### Selecting a crystal with a target longitudinal speed of sound from crystals of space group C2

Calculations with PET-OMat-S+D3(BJ) in UPET 0.3.1 are used to search 14 crystals of space group C2 for one whose longitudinal speed of sound comes to 5.6 km/s, allowing a deviation of 0.2 km/s, with one candidate calculated at a time. The mean atomic mass of each candidate is already known and is listed in the table below.

| candidate | mean atomic mass (u) |
|---|---|
| Mg2Cd2HgTe5 | 111.20 |
| Hg6TeS5 | 124.29 |
| Cd2As3P | 80.09 |
| AlGa3Ru2 | 73.05 |
| TaNbP2 | 83.95 |
| AlGa3Cd2Se8 | 78.05 |
| Hf3Si3As8 | 87.08 |
| In5As3P2 | 86.08 |
| TiWO5 | 44.53 |
| Sc3Ga2InN6 | 39.43 |
| TiWBi2O8 | 64.80 |
| Si3Sn3N8 | 39.46 |
| TaNbSb2 | 129.34 |
| AlGa2In2P5 | 55.09 |

For crystals of space group C2, earlier results indicate that a higher mean atomic mass mostly comes with a lower longitudinal speed of sound. This relation is used to direct the search.

The first crystal calculated is TiWO5, which gives 6.0 km/s. With the value too high, the next choice is AlGa2In2P5, which has a higher mean atomic mass of 55.09 u and gives 5.6 km/s. The search therefore ends with this crystal, which matches the target of 5.6 km/s after two runs.